For Ni (fcc), the in-plane stress depends on the biaxial strain in the (001) plane. This search finds the biaxial strain in the (001) plane that gives an in-plane stress of 1.6 GPa, within 0.3 GPa. The calculations are done with SevenNet-0 in SevenNet 0.13.0. Runs are possible only at the following settings: -1.5, -0.75, +0.75 and +1.5 %.

At -0.75 %, the first run gives -1.9 GPa. The current value is too low. It is known that more stretching needs more tensile stress. The search therefore moves to +1.5 %, which gives 3.0 GPa. A straight line through the last two runs reaches the target at about +0.86 %. The nearest available setting is +0.75 %. The run at +0.75 % gives 1.7 GPa. This value lies within the tolerance. The search is complete after three runs.